Target: a Poisson's ratio of 0.2967 for MgO (rock salt), within 0.0070. The share of Mg replaced by Zn is varied. Runs use PBE in GPAW. Runs are available only at 0, 25, 50, 75 and 100 %.

The first run is at 0 %. It gives 0.1893. Since the first value was too low and came from an end setting, the search can only move one way. It moves to 25 %, which gives 0.2284. A straight line through the last two runs reaches the target at about 69 %. The nearest setting available is 75 %. It gives 0.2992. This meets the target of 0.2967. No further runs.